The aim is to find the pressure at which La2YTaO7 (Cmmm) has a lattice parameter a of 7.4471 Å, to within 0.0100 Å. I use PBEsol in VASP 6.6.1. I can run calculations only at the following settings: 0, 2.5, 5, 7.5 and 10 GPa.

I start at 5 GPa and obtain 7.2969 Å. So far the result is too low. Because pressure usually shortens the lattice parameters, the next run used 2.5 GPa. It gives 7.3654 Å. From a straight line through the last two points, the target lies at roughly −0.5 GPa. I use 0 GPa and get 7.4401 Å. The value is close enough to 7.4471 Å, so I end the search after three runs.

I summarise all of these runs in the following table, in the order made.

| pressure (GPa) | a (Å) |
|---|---|
| 5 | 7.2969 |
| 2.5 | 7.3654 |
| 0 | 7.4401 |